One candidate at a time, PBEsol calculations in the unnamed plane-wave code give the maximum atomic spin moment of 12 films that contain silver, until one reaches 2.2 μB within 0.1 μB.

The following table lists the mean nearest-neighbour distance for each candidate, taken from earlier calculations.

| candidate | crystal structure | film | mean nearest-neighbour distance (Å) |
|---|---|---|---|
| Al2Co3Ag(001) | – | 12 Å, Ag at the surface | 2.44 |
| CoCuAg2(010) | C2/m | 4.0 Å | 2.50 |
| Co2CuAg(010) | Cm | 5.2 Å | 2.36 |
| Ni2Ag3(100) | C2/m | 7.6 Å | 2.57 |
| CrAg2O2(10-10) | P-3m1 | 5.0 Å | 2.01 |
| Ti2Ag3(001) | – | 10 Å, Ti at the surface | 2.85 |
| Ni4Ag3Au11(110) | – | 8 Å, Ni at the surface | 2.57 |
| Ba2CoAg2Se2O2(100) | I4/mmm | 4.0 Å | 2.34 |
| CoCu2Ag(11-20) | P-6m2 | 7.8 Å | 2.43 |
| Ni2Ag2Au(100) | – | 8 Å, Au at the surface | 2.55 |
| CoAg(11-20) | WC type | 9.3 Å | 2.45 |
| Li3Gd2Ag5(110) | – | 11 Å, Gd at the surface | 2.82 |

Earlier results for films that contain silver show that those with a larger mean nearest-neighbour distance mostly have a smaller maximum atomic spin moment. The search uses this to choose the next candidate.

The first run, for Al2Co3Ag(001), yields a maximum atomic spin moment of 1.4 μB.

The result is too low, so the next candidate has a smaller mean nearest-neighbour distance: Ba2CoAg2Se2O2(100), with 2.34 Å. It gives 2.2 μB.

With this value inside the tolerance, the crystal is the one sought, and the workflow finishes after two runs.